# Finding the biaxial strain in the (001) plane that gives InS (C2/m) the wanted maximum zone-centre phonon frequency without LO shift

The question is at which biaxial strain in the (001) plane the maximum zone-centre phonon frequency without LO shift of InS (C2/m) reaches 288.8 cm⁻¹, within 0.4 cm⁻¹. I answered it with PBE+D3(BJ) calculations in the unnamed code. The calculations can only be done at -1, -0.5, 0, +0.5 and +1 %. Any answer has to come from that set.

First run: 0 %, giving 290.2 cm⁻¹.

The value is above the target, but a single run doesn't show the direction. A second run at +0.5 % gives 288.1 cm⁻¹. So the search ends without a match. The results for 0 % and +0.5 % bracket 288.8 cm⁻¹, but both are outside the tolerance. The nearest is +0.5 % at 288.1 cm⁻¹, and a linear interpolation suggests the target would be reached at about +0.33 %.